On the dependence of the density of Ti5CoSb2 (I4/mcm) on biaxial strain in the (100) plane

The question taken up next concerns Ti5CoSb2 (I4/mcm): which biaxial strain in the (100) plane gives it a density of 6.609 g/cm³, to within 0.030 g/cm³? It is settled by calculations with PET-OMAD-S in UPET. Calculations are available at -3, -1.5, 0, +1.5 and +3 % and at no other settings.

A first calculation is made at 0 % and returns 6.724 g/cm³. So far the result is too high. It is known that stretching a crystal usually lowers its density, and this points the search toward +3 %. The value there is 6.464 g/cm³. The linear estimate from the last two runs is about +1.3 %, and the nearest available setting, +1.5 %, yields 6.594 g/cm³. The target of 6.609 g/cm³ is thereby met within the tolerance, after three runs in all.

Gathered here, in the order of their execution, are all the runs described in this section.

```
strain (%)  density (g/cm³)
0                     6.724
3                     6.464
1.5                   6.594
```